The target for Sb6Te8S (single layer) is an ionisation energy of 4.97 eV, within 0.01 eV. The setting to find is the biaxial strain in its plane, and PBEsol calculations in VASP are used for it. Keep in mind that runs are restricted to 0, +0.8, +1.6 and +2.4 %.

The first run, at 0 %, gives 4.91 eV.

Too low on the first run, at the edge of the range. Only one direction is left to search. With +0.8 %, the result is 4.97 eV.

Good enough. The search is finished.